Tuning the density of HgCdSe2 (P3m1) by varying the strain along [1-100] under uniaxial stress

For HgCdSe2 (P3m1), find the strain along [1-100] under uniaxial stress that gives a density of 6.459 g/cm³, within 0.005 g/cm³. Method PBE, program VASP 6.6.1. Runs are possible only at -2.4, -1.2, 0, +1.2 and +2.4 %.

Start at 0 %, giving 6.439 g/cm³.

Because stretching a crystal usually lowers its density and the current value is too low, -1.2 % is tried next. It gives 6.461 g/cm³. This lies within tolerance. No further runs are needed.